Calculations with PBEsol in VASP are made one candidate at a time to find which of 10 crystals of space group I-4 has a band gap of 5.54 eV, within 0.20 eV. Prior to these calculations, the structures were relaxed with PBE.

The candidates and their known mean atomic mass are as follows.

\begin{tabular}{lr}
\hline
candidate & mean atomic mass (u) \\
\hline
GaInCu2Se4 & 78.44 \\
Al2AsPO8 & 23.99 \\
GaCuBTe4 & 93.50 \\
AlCuSiSe4 & 62.07 \\
BaSrRuPbO6 & 62.92 \\
BaNiSnTe4 & 117.88 \\
BaCuSnTe4 & 118.57 \\
Zr2SiPbO8 & 45.48 \\
AlPO4 & 20.33 \\
ZrHfSiGeO8 & 41.54 \\
\hline
\end{tabular}

In earlier results for crystals of space group I-4, the band gap is mostly smaller when the mean atomic mass is higher. This relation is used to select the next candidate.

The search starts with BaSrRuPbO6, which gives 0.00 eV. With the result too low, the search turns to a lower mean atomic mass. Al2AsPO8, with 23.99 u, gives 4.39 eV. This is below the target, so the next candidate has a lower mean atomic mass: AlPO4, with a mean atomic mass of 20.33 u. It gives 5.63 eV. This matches the target within the tolerance, so this crystal is the one sought.